The density of 13 crystals of space group I4/mmm is computed candidate by candidate at the PET-OMAD-S level in UPET 0.3.1 until a value of 14.198 g/cm³ within 0.400 g/cm³ is obtained.

The candidates are listed below together with their known mean atomic masses.

```
candidate	mean atomic mass (u)
AlAu2	140.3
ZrGa3	75.1
Li2Zn	26.4
Ga2InN3	49.4
V2Se5	71.0
CaNi2Ge2	60.5
Al4Pt	60.6
TaSi2	79.0
Ba2CaN2	68.6
Ta4NbC5	87.7
Ti2W3	129.5
ZrPd2	101.4
Ti3CN2	30.6
```

Earlier results for crystals of space group I4/mmm show that a higher mean atomic mass mostly goes with a higher density, and this trend is used to guide the choice of candidates.

1. A value of 5.371 g/cm³ is obtained for Ti3CN2, the first candidate.
2. As the result is too low, ZrPd2 is calculated next, its mean atomic mass of 101.4 u being higher. It yields 10.051 g/cm³.
3. A higher mean atomic mass is sought next because the value is too low, and AlAu2, with a mean atomic mass of 140.3 u, gives 14.475 g/cm³.

With this value, the target of 14.198 g/cm³ is reached, and this crystal was taken as the answer after three runs.